**Matching a target maximum zone-centre phonon frequency without LO shift within a set of crystals that contain sodium**

To find a crystal with a maximum zone-centre phonon frequency without LO shift of 464.19 cm⁻¹ (tolerance 10.00 cm⁻¹) among 14 crystals that contain sodium, we calculated candidates individually with PET-MAD-S 1.6 in UPET 0.3.1. Values of the mean nearest-neighbour distance from earlier calculations are available for all candidates and are collected in the table below.

```
candidate            mean nearest-neighbour distance (Å)
Na8Al3InPb4 (P-6m2)                                3.124
NaBrF2 (R-3m)                                      2.022
NaSbTeSe (R3m)                                     2.988
Na2LiScF6 (Fm-3m)                                  2.127
NaCu2SbS4 (I-42m)                                  2.379
NaYCdN2 (P-4m2)                                    2.413
Na2CdSi (F-43m)                                    2.983
Na3YF6 (P2_1/c)                                    2.190
Na3Li3P2 (P3m1)                                    2.670
Na2In2S3 (C2/m)                                    2.651
NaPTeSe (R3m)                                      2.775
NaBiSeS (R3m)                                      2.900
NaTlF4 (R-3m)                                      2.226
CsNaGeCl6 (F-43m)                                  2.517
```

Guided by earlier results for crystals that contain sodium, candidates were chosen on the basis that a larger mean nearest-neighbour distance mostly goes with a lower maximum zone-centre phonon frequency without LO shift among them. We began with NaPTeSe, whose maximum zone-centre phonon frequency without LO shift comes out as 313.94 cm⁻¹. Being too low, the value calls for a smaller mean nearest-neighbour distance. For NaCu2SbS4, with 2.379 Å, the result is 345.92 cm⁻¹. Next, NaBrF2 was chosen for its smaller mean nearest-neighbour distance of 2.022 Å, since the previous value was too low. It yields 496.71 cm⁻¹. Assuming a linear relation between the last two points, the target corresponds to a mean nearest-neighbour distance of roughly 2.099 Å. Among the candidates left, Na2LiScF6 is closest at 2.127 Å, and it yields 578.54 cm⁻¹. The result for Na2LiScF6 moved away from the target, contrary to the rule of thumb, so the mean nearest-neighbour distance is evidently not the only factor. The search continues. Being too high, the value calls for a larger mean nearest-neighbour distance. For NaTlF4, with 2.226 Å, the result is 462.52 cm⁻¹. The search among crystals stopped here, with the sought crystal identified after five runs.